Search for a specified minimum direct gap in crystals of three elements

The aim is to find, among 14 crystals of three elements, one whose minimum direct gap equals 1.5 eV within 0.2 eV. Candidates are calculated one at a time with r2SCAN, using GPAW. All structures used here were relaxed beforehand with PBE. The candidates and their known mean atomic mass are as follows.

| candidate | mean atomic mass (u) |
|---|---|
| Rb2NiF6 (Fm-3m) | 38.2 |
| AlAgO2 (R-3m) | 41.7 |
| Pb2TeS (P4/mmm) | 143.5 |
| ScTaO4 (Cmmm) | 48.3 |
| In4AsP3 (P-43m) | 78.4 |
| CsAlBr4 (Pnma) | 79.9 |
| Zn3CdS4 (P3m1) | 54.6 |
| Cu5AgI6 (Pm) | 98.9 |
| AlAgSe2 (I-42d) | 73.2 |
| Li8SeS3 (Pm-3m) | 19.2 |
| SrY2Si2 (P4mm) | 64.3 |
| ZnGeN2 (P2_1/c) | 41.5 |
| Al2AsP (P3m1) | 40.0 |
| LiScF4 (R-3m) | 21.3 |

For crystals of three elements, earlier results indicate that the minimum direct gap is mostly smaller where the mean atomic mass is higher. This trend guides the search. Al2AsP is calculated first and gives a minimum direct gap of 2.4 eV. This is above the target, so a crystal with a higher mean atomic mass is next: Zn3CdS4, with 54.6 u. It gives 2.0 eV. Drawing a straight line through the last two points gives a mean atomic mass of about 72.9 u for the target. AlAgSe2, with 73.2 u, is the nearest of those left and gives 1.6 eV. It is the crystal that was looked for, and the search ends here.